Search over strain along [1-100] under uniaxial stress for a target minimum direct gap in Ga2O3 (R-3c)

We search for the strain along [1-100] under uniaxial stress at which the minimum direct gap of Ga2O3 (R-3c) reaches 2.826 eV within 0.020 eV, using PBEsol+D3(BJ) calculations in GPAW 26.7.0. We relax all crystal structures with r2SCAN before these calculations. The available settings are limited to 0, +1.5, +3 and +4.5 %.

The first run, at 0 %, gives 3.041 eV.

Because the first run already sits at the end of the available range and its result is too high, the search continues on the one remaining side with +3 %, which yields 2.837 eV.

This satisfies the tolerance, and the search concludes.